This search finds the strain along [111] under uniaxial stress for which the mean nearest-neighbour distance of CdTe (zinc blende) equals 2.8169 Å within 0.0010 Å. Calculations: revTPSS, VASP. Calculations exist for -3, -2, -1 and 0 % and for no other settings.

At 0 %, the first run gives 2.8399 Å. The value so far is too high. Since stretching a crystal usually moves its atoms apart, the next setting is −2 %. It gives 2.8241 Å.

From the last two runs, a straight line hits the target at roughly −2.9 %. At −3 %, the closest setting, the result is 2.8172 Å. This lies within the tolerance of the target. The search took three runs.